At what strain along [0001] under uniaxial stress does the band gap of FeAgC2O6 (R-3) come to 2.98 eV, within 0.01 eV? This is settled by calculations with PBE0 in the unnamed plane-wave code. All structures used here had previously been relaxed with PBE. Calculations are available only at -3, -2, -1 and 0 %.

At 0 %, the first run yields 3.15 eV.

The value from the first run, made at an extreme setting, exceeds the target. With the search thus confined to one side, −1 % follows and gives 3.09 eV.

By a linear estimate from the last two runs, the target lies at about −2.8 %. The nearest setting, −3 %, yields 2.98 eV.

The result meets the target of 2.98 eV within the tolerance, so the search stops here.